# Which pressure gives Y2O3 (P-3m1) the wanted minimum direct gap

The aim was to find the pressure at which the minimum direct gap of Y2O3 (P-3m1) reached 7.559 eV, within 0.020 eV. Calculations with GLLB-SC in GPAW were used. The calculations used structures relaxed beforehand with PBE. Runs were possible only at 0, 2.5, 5 and 10 GPa.

A first calculation at 5 GPa returned 7.833 eV.

The value was above the target. With a single run the direction was unknown, so a second run followed at 10 GPa, giving 8.005 eV.

The last two results, joined by a straight line, pointed to about -3.0 GPa. The nearest setting was 0 GPa, which gave 7.570 eV.

The result fell inside the tolerance, so no further runs were made. The search took three runs.

Below is the full sequence of runs, given in the order they were performed.

| pressure (GPa) | minimum direct gap (eV) |
|---|---|
| 5 | 7.833 |
| 10 | 8.005 |
| 0 | 7.570 |